**Required strain along [0001] under uniaxial stress for a given density of Hg2SeS (P3m1)**

I want to know at what strain along [0001] under uniaxial stress the density of Hg2SeS (P3m1) comes to 8.036 g/cm³, within 0.005 g/cm³, and I determine this from Stillinger-Weber calculations run in LAMMPS 22 Jul 2025. My runs are limited to -1, 0, +1 and +2 %.

Starting point: 0 %, with a result of 8.004 g/cm³.

Status: the value is too low. From physics, stretching a crystal usually lowers its density. I therefore ran −1 % next, which returned 8.035 g/cm³.

With 8.035 g/cm³ at −1 %, the target of 8.036 g/cm³ is met.